The biaxial strain in the (001) plane at which NaNbO3 (Cmcm) reaches a given mean nearest-neighbour distance

At which biaxial strain in the (001) plane does the mean nearest-neighbour distance of NaNbO3 (Cmcm) reach 2.058 Å, within 0.002 Å? Calculations with PBEsol in VASP answer this. The choice of setting is limited to -4.5, -3, -1.5 and 0 %.

First run: 0 %. Result: 2.074 Å. The value so far is too high. We know that stretching a crystal usually moves its atoms apart. So the next setting is -3 %. It gives 2.042 Å.

The last two runs give a straight line. It reaches the target at about -1.5 %. We run at -1.5 %, the nearest setting, and get 2.057 Å. Result: -1.5 % gives 2.057 Å. This is close enough to 2.058 Å. In total, three runs were made.

The table below lists all runs in the order in which they were made.

```
strain (%)  mean nearest-neighbour distance (Å)
0                                         2.074
-3                                        2.042
-1.5                                      2.057
```